### Screening rhodium vacancies for a given defect formation energy

This section describes how I searched 11 rhodium vacancies for a defect formation energy of 1.1 eV (within 0.1 eV), computing the defect formation energy for each candidate in turn with PBEsol in the unnamed plane-wave code. The maximum shift of a host atom of each candidate is known from earlier calculations and is listed below.

```
candidate,crystal structure,defect,max. shift of a host atom (Å)
RhMo,R-3m,"Rh vacancy, −1% biaxial strain in the (0001) plane, cell of 31 atoms",0.03
ScRh,CsCl type,"Rh vacancy, cell of 31 atoms",0.04
PtRh,R-3m,"Rh vacancy, cell of 31 atoms",0.06
CoRh,WC type,"Rh vacancy, +2% biaxial strain in the (0001) plane, cell of 35 atoms",0.07
Rh3Si2,P-3m1,"Rh vacancy (11-fold site), −1% biaxial strain in the (0001) plane, cell of 29 atoms",0.21
Pt5Rh3,I4/mmm,"Rh vacancy (next to 10 Pt and 2 Rh), cell of 31 atoms",0.05
Rh,P6_3/mmc,"Rh vacancy (site 2 of 2), cell of 35 atoms",0.05
Fe4Co3Rh,P4/mmm,"Rh vacancy, cell of 31 atoms",0.16
TiMnRh2,Heusler,"Rh vacancy, cell of 31 atoms",0.10
Zr2Rh,I4/mcm,"Rh vacancy, cell of 23 atoms",0.03
HfRh3,Cu3Au type,"Rh vacancy, cell of 31 atoms",0.05
```

Among rhodium vacancies, a larger maximum shift of a host atom has mostly gone with a lower defect formation energy in earlier results, and I chose candidates accordingly.

The defect formation energy of the Rh vacancy in ScRh, the first candidate, is 2.4 eV. Because this is too high, I picked the Rh vacancy in Fe4Co3Rh next, with a larger maximum shift of a host atom (0.16 Å). The calculation yields 1.4 eV. From a linear estimate based on the last two results, the target corresponds to a maximum shift of a host atom near 0.20 Å. The closest remaining candidate is the Rh vacancy in Rh3Si2, with 0.21 Å. Its result is 1.1 eV. That is within the tolerance of the target, and I stopped the search at this crystal.